The question was at which thickness of a film with (001) faces the band gap of SiO2 (P4_32_12) would come to 4.328 eV, with a tolerance of 0.020 eV. Calculations with r2SCAN in VASP were used to answer it. The geometries came from an earlier relaxation with LDA. Only the settings 5.2, 8.6, 12 and 15.5 Å were accessible to the calculations.

The first run, at 15.5 Å, gave 4.467 eV. The first result, obtained at the end of the available range, was too high. Only one direction was left to search, and 12 Å was tried next. It gave 4.421 eV. Going further in the same direction, we ran the calculation at 8.6 Å and obtained 4.324 eV. That met the target: at 8.6 Å, the result was 4.324 eV, after three runs in total.